For TiSiC2 (P3m1) I look for the thickness of a film with (11-20) faces that brings the surface energy to 1.86 J/m² within 0.01 J/m². The runs are PBE calculations done in VASP. Only the settings 4.9, 6.5, 8.1 and 9.7 Å are open to calculation.

The first run, at 8.1 Å, gives 1.84 J/m². That is too low, and one run does not show which way to go, so I make a second run at 4.9 Å. It gives 2.01 J/m². The results at 4.9 Å and 8.1 Å fall on either side of the target. A run at 6.5 Å, in between, gives 1.86 J/m². This meets the target of 1.86 J/m² within the tolerance, so no further run is needed.